For BaSrSb4O12 (P2/m), the aim is a band gap of 2.843 eV, within 0.006 eV. The strain along [100] under uniaxial stress is varied, and each setting is calculated with PBEsol in GPAW. Runs can be carried out at 0, +0.75, +1.5 and +2.25 %, and at no other setting.

The first setting tried is 0 %. It gives 2.963 eV. The first run used an extreme setting, and its value was too high. Only settings on one side therefore remain. The next run uses +0.75 %. It gives 2.925 eV.

A linear estimate based on the two most recent runs gives about +2.37 %. The nearest setting available is +2.25 %, and the result there is 2.840 eV. With this value the target is reached within the tolerance. The search is complete.